Selecting among crystals that contain gallium by band gap

The runs below search 13 crystals that contain gallium for one with a band gap of 2.33 eV, within 0.20 eV. Candidates are taken in turn, and each is calculated with LAK in VASP.

Values of the formation energy for all candidates, taken from earlier calculations, appear in the following table.

```json
[
  {"candidate": "Ga3In2As5", "structure": "Imm2", "formation energy (eV/atom)": -0.4555},
  {"candidate": "Ga3As2P", "structure": "I-4m2", "formation energy (eV/atom)": -0.5074},
  {"candidate": "Al2GaN3", "structure": "P3m1", "formation energy (eV/atom)": -1.2793},
  {"candidate": "Ga2InB2P5", "structure": "I-4m2", "formation energy (eV/atom)": -0.2058},
  {"candidate": "GaAl3N4", "structure": "P-43m", "formation energy (eV/atom)": -1.3633},
  {"candidate": "Ga5AsP4", "structure": "I-4m2", "formation energy (eV/atom)": -0.5561},
  {"candidate": "Al2Ga3InN6", "structure": "P31m", "formation energy (eV/atom)": -0.9077},
  {"candidate": "AlGa3Sb4", "structure": "Cm", "formation energy (eV/atom)": -0.2678},
  {"candidate": "YGaN2", "structure": "P4/mmm", "formation energy (eV/atom)": -0.7519},
  {"candidate": "GaInSb2", "structure": "P3m1", "formation energy (eV/atom)": -0.2776},
  {"candidate": "YGaN2", "structure": "R-3m", "formation energy (eV/atom)": -0.9055},
  {"candidate": "GaN", "structure": "NiAs type", "formation energy (eV/atom)": -0.0383},
  {"candidate": "AlGaAsN", "structure": "P3m1", "formation energy (eV/atom)": -0.3963}
]
```

Since earlier results for crystals that contain gallium show that those with a higher formation energy mostly have a smaller band gap, the formation energy served as a guide in choosing the next candidate.

For GaInSb2, the first crystal tried, the result is 0.00 eV. Since the value lies below the target, the search moves to a lower formation energy and takes Al2Ga3InN6 (-0.9077 eV/atom), which yields 2.79 eV. Drawing a straight line through the two most recent results places the target near a formation energy of -0.8038 eV/atom. The nearest remaining candidate is YGaN2 (P4/mmm) (-0.7519 eV/atom), which yields 0.00 eV. A straight line through the last two results puts the target at a formation energy of about -0.8820 eV/atom. Of the candidates left, YGaN2 (R-3m) comes closest, with -0.9055 eV/atom, and gives 2.16 eV. This crystal is therefore the one the search was looking for, found after four runs.